**Finding the biaxial strain in the (110) plane at which SrTiO3 (cubic perovskite) has a desired minimum direct gap**

This study addressed the biaxial strain in the (110) plane required for a minimum direct gap of 3.37 eV in SrTiO3 (cubic perovskite), within 0.01 eV. The minimum direct gap was calculated with G0W0@PBE using ABINIT 10.8.3. The calculations were carried out on structures relaxed with PBEsol. Only the settings 0, +0.8, +1.6 and +2.4 % were available for the calculations.

The starting point was 0 %, with a result of 3.67 eV. An extreme setting was used first, and its result was too high. This left settings on one side only. Of these, +0.8 % was calculated next, with a result of 3.57 eV. Drawing a straight line through the last two points gave an estimate of about +2.40 %. The nearest available setting was +2.4 %, which gave 3.37 eV. The target of 3.37 eV was thus met within the tolerance, and no further runs were made.